Finding the biaxial strain in the (001) plane that gives Cu2AuSn3 (Cm) a target strain normal to the plane

Here we search for the biaxial strain in the (001) plane that brings the strain normal to the plane of Cu2AuSn3 (Cm) to −0.982 % within 0.200 %, using MACE-MPA-0 in MACE. The available settings are -1.5, -0.75, +0.75 and +1.5 %, and no others can be used for a run.

The starting run at −1.5 % comes out at 1.897 %.

At this point the value is too high. Recall that a crystal that is stretched in a plane usually gets thinner across it. Following this, we move to −0.75 %, which gives 0.925 %.

A straight line through the last two runs reaches the target at about +0.72 %. The nearest setting available is +0.75 %, and it gives −0.873 %.

This is close enough to −0.982 %, so the search is complete after three runs.